The goal is to find the biaxial strain in the (001) plane that gives ZrNbPb2O6 (P4mm) a volume per atom of 14.22 Å³, within 0.02 Å³. Calculations with r2SCAN in VASP 6.6.1 are used for this. Results can be computed for -1.2, 0, +1.2 and +2.4 %, but not for any other setting.

At +1.2 %, the first run gives 14.39 Å³. So far the result is too high. Since stretching a crystal usually gives it more volume, the next setting should be −1.2 %. The run with −1.2 % gives 14.10 Å³. A straight line through the last two runs reaches the target at about −0.2 %. The nearest available setting is 0 %. It gives 14.22 Å³. This is within the tolerance. The search is complete.